## Matching a target volume per atom within crystals of space group Cmmm

The search covers 11 crystals of space group Cmmm. The goal is a volume per atom of 12.799 Å³ within 0.300 Å³, calculated for each candidate in turn with r2SCAN in the unnamed code. The mean atomic mass is known for all candidates and appears in the following table.

| candidate | mean atomic mass (u) |
|---|---|
| SiGeO4 | 27.5 |
| NbWMo2 | 117.2 |
| CuAu3 | 163.6 |
| V4C3O | 32.0 |
| Zn2CdCo6Si3 | 56.8 |
| LiTi3O4 | 26.8 |
| ZrTiNb2B8 | 34.3 |
| VSi | 39.5 |
| Mg7ZnSe8 | 54.2 |
| MoTeO6 | 39.9 |
| WMoO6 | 47.0 |

We pick candidates with a simple rule that holds for crystals of space group Cmmm: a higher mean atomic mass usually comes with a larger volume per atom.

You start with WMoO6, which gives 14.903 Å³.

To bring the value down, you take LiTi3O4, with a lower mean atomic mass (26.8 u), and obtain 9.090 Å³.

The last two points suggest, on a straight line, a mean atomic mass of roughly 39.7 u. Among the remaining crystals MoTeO6 is closest, at 39.9 u. Its result is 14.571 Å³.

A straight line through the last two results puts the target at a mean atomic mass of about 35.7 u. Of the candidates left, ZrTiNb2B8 comes nearest with 34.3 u, and it gives 9.317 Å³.

To raise the value, you take VSi, with a higher mean atomic mass (39.5 u), and obtain 12.702 Å³.

The value is close enough to 12.799 Å³, so this crystal is the answer.